The question: at which biaxial strain in the (001) plane does the mean nearest-neighbour distance of Cs3ZnBr5 (I4/mcm) reach 2.9623 Å, within 0.0009 Å? Calculations with r2SCAN in VASP answer it. Only the settings -4.5, -3, -1.5 and 0 % are open to us.

First run: at 0 %, the result is 2.9646 Å.

At this point the value is too high. A known fact helps here: stretching a crystal usually moves its atoms apart. It points the search toward -3 %. The value for -3 % is 2.9485 Å.

Between -3 % and 0 % the value crosses the target. So we choose -1.5 % next, which gives 2.9623 Å.

The target was 2.9623 Å. This result lies within the tolerance, so we stop after three runs.